## Which strain along [0001] under uniaxial stress gives AlIn2N3 (P-3m1) the elastic constant C11 we want?

I want the elastic constant C11 of AlIn2N3 (P-3m1) to come to 371.4 GPa, within 0.7 GPa, and I search for the strain along [0001] under uniaxial stress that achieves this with PBEsol calculations in Quantum ESPRESSO 7.5. For this exercise, runs are possible at -2.4, -1.2, 0, +1.2 and +2.4 % only.

At 0 %, the first result is 366.0 GPa. The value is below the target. With a single run I cannot tell the direction, so I try +2.4 % next and get 358.6 GPa. According to a linear estimate from the last two runs, about −1.8 % should hit the target. The nearest available choice is −1.2 %. It yields 369.2 GPa. Drawing a straight line through the last two results, I expect the target near −1.9 %. I run the closest available setting, −2.4 %, and get 371.8 GPa. Close enough: the search finishes here, after four runs in total.

I summarize the runs described so far in this table, keeping the order in which they were done.

| strain (%) | C11 (GPa) |
|---|---|
| 0 | 366.0 |
| 2.4 | 358.6 |
| −1.2 | 369.2 |
| −2.4 | 371.8 |